Finding the pressure that gives In2PN (P3m1) the wanted density

Task: find the pressure at which the density of In2PN (P3m1) reaches 5.631 g/cm³, within 0.010 g/cm³. We answer this with PBE calculations in Quantum ESPRESSO. Only the settings 0, 1, 2 and 3 GPa can be used for the runs.

First we calculate at 0 GPa. This gives 5.454 g/cm³. With 2 GPa we get 5.590 g/cm³. We chose this setting because the last value was too low and pressure raises the density. A straight line through the last two runs reaches the target at about 2.6 GPa. The nearest available setting is 3 GPa. It gives 5.654 g/cm³. The closest result is 5.654 g/cm³, from 3 GPa. It is still outside the tolerance. The target 5.631 g/cm³ lies between the results for the neighbours 2 GPa and 3 GPa. A straight line between these results crosses the target at about 2.6 GPa.